Target: a work function of 5.021 eV, within 0.030 eV, among 13 sheets that contain zirconium. Candidates are computed in turn with PBE+D3(BJ) in VASP. The mean nearest-neighbour distance of every candidate is known from earlier calculations and listed below.

| candidate | form | mean nearest-neighbour distance (Å) |
|---|---|---|
| ZrTiTe4 | 3 layers | 2.795 |
| ZrSnTe2Se2 | single layer | 2.791 |
| ZrSnSe2S2 | single layer | 2.620 |
| ZrTiSe4 | 2 layers | 2.587 |
| ZrHfTiSe6 | 2 layers | 2.611 |
| Zr2HfSnTe8 | single layer | 2.887 |
| ZrTiSn2Se8 | 2 layers | 2.640 |
| ZrTaSnS6 | 2 layers | 2.502 |
| ZrTeSe | 2 layers | 2.753 |
| ZrHfNbTe6 | single layer | 2.842 |
| ZrHf2Te2Se4 | 2 layers | 2.710 |
| ZrTaS4 | 4 layers | 2.484 |
| ZrHfTe2Se2 | 2 layers | 2.738 |

The choice is guided by earlier results for sheets that contain zirconium: a larger mean nearest-neighbour distance has mostly come with a smaller work function.

The first candidate, ZrTiTe4, gives 4.881 eV. To go up, the next choice is ZrTeSe, whose mean nearest-neighbour distance of 2.753 Å is smaller. It gives 5.017 eV. That matches the target of 5.021 eV, so this is the crystal sought, found after two runs.